At which biaxial strain in the (100) plane does the volume per atom of FeCo2Ni (P4/mmm) come to 11.052 Å³, within 0.008 Å³? This is determined below with PET-OMat-S in UPET. The settings considered here are restricted to -1, -0.5, 0, +0.5 and +1 %.

Starting at -0.5 %, the calculation gives 10.973 Å³.
It is known that stretching a crystal usually gives it more volume. With the current value too low, the calculation was therefore repeated at 0 %, which yielded 11.014 Å³.
From a straight line through the two most recent results, the target is expected at about +0.46 %. The run is made at +0.5 %, the nearest available setting, and gives 11.054 Å³.
The result is therefore sufficiently close to the target of 11.052 Å³, and no further runs were needed.